For BaSrHf2O6 (Imm2), we seek the pressure at which the lattice parameter b comes to 8.0322 Å within 0.0200 Å, using PET-OMAD-S calculations in UPET. Calculations are available only at 0, 5, 10 and 20 GPa, so the answer must be chosen from these settings.

A first calculation at 20 GPa yields 7.8869 Å. The value so far is too low. Since pressure usually shortens the lattice parameters, the next run uses 5 GPa, which gives 8.1023 Å.

From a linear estimate based on the last two runs, the target should lie near 9.9 GPa. The run at 10 GPa, the nearest available setting, gives 8.0232 Å. This meets the target of 8.0322 Å within the tolerance, and no further runs are needed.